Finding the biaxial strain in the (0001) plane that gives MoN (WC type) a wanted strain normal to the plane

Using PBE in CP2K, we calculate the strain normal to the plane of MoN (WC type) at several values of the biaxial strain in the (0001) plane until it reaches 1.86 %, within 0.20 %. Here the available settings are -3, -1.5, +1.5 and +3 %, and results exist for no others.

The search opens with a run at +1.5 %, which gives -0.92 %. We know that a crystal that is stretched in a plane usually gets thinner across it. With the value so far too low, this tells us to continue with -1.5 %, and that run yields 0.95 %. A linear estimate based on the last two runs gives about -3.0 %. The nearest possible setting, -3 %, yields 1.91 %. Since this lies within the tolerance of the target value, we stop here, having made three runs in total.